Picking a crystal by density from crystals with the half-Heusler structure

Target: a density of 7.3 g/cm³ (tolerance 0.2 g/cm³) among 16 crystals with the half-Heusler structure. I run SevenNet-0 in SevenNet on one candidate after another. For all candidates the mean atomic mass is known beforehand, as listed here:

| candidate | mean atomic mass (u) |
|---|---|
| TaNiSi | 89 |
| ZrCoP | 60 |
| KInIr | 115 |
| CeTeO | 95 |
| HfAgSn | 135 |
| NiSiAs | 54 |
| TiNiSb | 76 |
| NaAgO | 49 |
| AlCuRh | 64 |
| TiPtGe | 105 |
| CaMgGe | 46 |
| NiGeAs | 69 |
| AgAuO | 107 |
| LiAgO | 44 |
| InAgO | 80 |
| ZrPtSi | 105 |

In earlier results for crystals with the half-Heusler structure, mean atomic masses and densities mostly rise together, a higher mean atomic mass with a higher density. That guides which candidate I try. For ZrPtSi, the first candidate, the density is 9.0 g/cm³. Since the value is too high, I pick InAgO, whose mean atomic mass is lower at 80 u. Result: 8.1 g/cm³. Taking the last two results as a straight line, the target lies at a mean atomic mass near 58 u, so I calculate ZrCoP (60 u) next: 6.4 g/cm³. The linear estimate from the last two results is a mean atomic mass of roughly 71 u. The closest remaining candidate is NiGeAs, at 69 u. Result: 7.0 g/cm³. Linear estimate: a mean atomic mass of about 74 u. Among the remaining crystals TiNiSb comes closest at 76 u. It gives 7.2 g/cm³. It matches 7.3 g/cm³ within the tolerance, so this is the crystal I wanted.